At which biaxial strain in the (001) plane does the strain normal to the plane of GaFe2O4 (Imma) come to -3.552 %, within 0.300 %? We answer this with calculations using MACE-MPA-0 in MACE 0.3.16. Only the settings -2.4, -1.2, +1.2 and +2.4 % were available for the calculations.

Starting with -1.2 %, we get 1.608 %. The value so far is too high. Since a crystal that is stretched in a plane usually gets thinner across it, the next setting should lie on the side that corrects this, so we try +2.4 %, which gives -3.353 %. With this result inside the tolerance, we can stop the search.